Selecting one of the crystals that contain bismuth by its mean nearest-neighbour distance

Out of 12 crystals that contain bismuth, I want one whose mean nearest-neighbour distance comes to 2.546 Å within 0.030 Å. The calculations use r2SCAN in VASP, and I do them for one candidate at a time.

The table below gives the known mean atomic mass of each candidate.

| candidate | structure | mean atomic mass (u) |
|---|---|---|
| CaCuBi | half-Heusler | 104 |
| GaAg2BiO4 | P-3m1 | 70 |
| Ba2BiSbO6 | Fm-3m | 70 |
| In4BiP3 | P-43m | 95 |
| PdBi | P2_1/c | 158 |
| BiBr3 | P6_3/m | 112 |
| CsBi2 | cubic Laves | 184 |
| PdBi | NiAs type | 158 |
| AlInBi2 | P-4m2 | 140 |
| LaSc2BiO6 | P4/mmm | 53 |
| LaAg2BiSe2O2 | P4mm | 94 |
| Ta4Fe4Bi3Sb | P-43m | 141 |

For crystals that contain bismuth, earlier results link a higher mean atomic mass to a larger mean nearest-neighbour distance in most cases. That guided which candidate I took. I began with PdBi (P2_1/c). Its mean nearest-neighbour distance comes out as 2.865 Å. That is too high, so the next candidate should have a lower mean atomic mass. I chose AlInBi2, whose mean atomic mass is 140 u. It gives 2.808 Å. A straight line through the last two results puts the target at a mean atomic mass of about 57 u. Of the remaining candidates, LaSc2BiO6 comes nearest (53 u), and it gives 2.190 Å. The straight line through the last two results meets the target near a mean atomic mass of 103 u, so I ran CaCuBi, whose mean atomic mass of 104 u is the closest left. It gives 2.879 Å. Since the result is above the target, I picked a crystal with a lower mean atomic mass: GaAg2BiO4, at 70 u. It gives 2.110 Å. From the last two runs, a straight line reaches the target at a mean atomic mass of about 89 u. I took LaAg2BiSe2O2 (94 u), the nearest one left, and got 2.557 Å. That matches the target of 2.546 Å, and the search ends after six runs.